To find the biaxial strain in the (010) plane giving PtIrSi2 (P2_1/m) a density of 12.962 g/cm³ (tolerance 0.020 g/cm³), a series of LDA calculations was run in SIESTA 5.4.2. Calculations are available only at the following settings: -1, 0, +1 and +2 %.

The first run, at 0 %, gives 12.830 g/cm³.

The current result is too low. Since stretching a crystal usually lowers its density, the next run uses −1 %, on the side this indicates. It gives 12.957 g/cm³.

This is within the tolerance, and the search ends.